Goal: among 8 crystals of space group C222 that contain tin, find one whose shear modulus is 10 GPa, allowing 1 GPa either way. We run SevenNet-l3i5 in SevenNet 0.13.0 for one candidate at a time.

The table below lists the formation energy for each candidate, as found in earlier calculations.

```
candidate   formation energy (eV/atom)
NiAuSn8                         -0.092
CoCuSn8                         -0.038
HfSi4Ge6Sn                       0.119
NiCuSn8                         -0.042
CuAuSn8                         -0.028
NbSi4Ge6Sn                       0.217
CoNiSn8                         -0.087
NiPdSn8                         -0.169
```

The choice is guided by a trend seen in earlier results for crystals of space group C222 that contain tin: the ones with a higher formation energy mostly have a higher shear modulus. First up is NiAuSn8, with a shear modulus of 8 GPa. The result is below the target, so we move to a higher formation energy and try NiCuSn8, at -0.042 eV/atom. It gives 8 GPa. That is too low. The next candidate, CoCuSn8, has a higher formation energy (-0.038 eV/atom) and gives 10 GPa. So this crystal matches within the tolerance, and the search stops here.